To locate the strain along [11-20] under uniaxial stress that brings the volume per atom of Si3Ge7 (R3m) to 21.464 Å³ (tolerance 0.020 Å³), we carried out a series of PBEsol calculations with VASP 6.6.1. Calculations are available only at the following settings: -3, -2, -1 and 0 %.

At 0 %, the calculation gives 21.860 Å³. Because stretching a crystal usually gives it more volume, a value that is too high indicates on which side the target lies. The next run was therefore made at -2 % and yielded 21.601 Å³. The straight line through the last two points meets the target at roughly -3.1 %. We therefore ran -3 %, the nearest available setting, and obtained 21.467 Å³. The tolerance is thus satisfied, and the search terminates after three runs.